Finding a match for a specified band gap among crystals that contain magnesium

We searched among 9 crystals that contain magnesium for one with a band gap of 1.9 eV, within 0.2 eV, calculating the band gap with HSEsol in VASP for one candidate at a time. The structures entering the calculations were taken from an earlier relaxation with r2SCAN. The mean atomic mass of each candidate is already known and is listed in the following table.

```
candidate   structure  mean atomic mass (u)
MgCd2Se3       Cmc2_1                  81.0
MgO         rock salt                  20.2
CaMgBiF        P4/nmm                  73.1
MgGeN2           P3m1                  31.2
MgMnO2         P2_1/m                  27.8
MgZrAl2O6         R32                  26.5
MgZnCd2O4          P1                  47.3
Mg3Cd3As4       P-43m                  71.0
MgHg2Te2Se       P3m1                 126.6
```

Since earlier results for crystals that contain magnesium show that a smaller band gap is mostly found where the mean atomic mass is higher, the search was directed accordingly.

1. The initial calculation, for MgO, gives 6.5 eV.
2. As the value lies above the target, the search continued with MgCd2Se3, which has a higher mean atomic mass of 81.0 u and gives 2.1 eV.

For MgCd2Se3, we obtain 2.1 eV, which meets the target, so no further candidates were calculated beyond the two runs already made.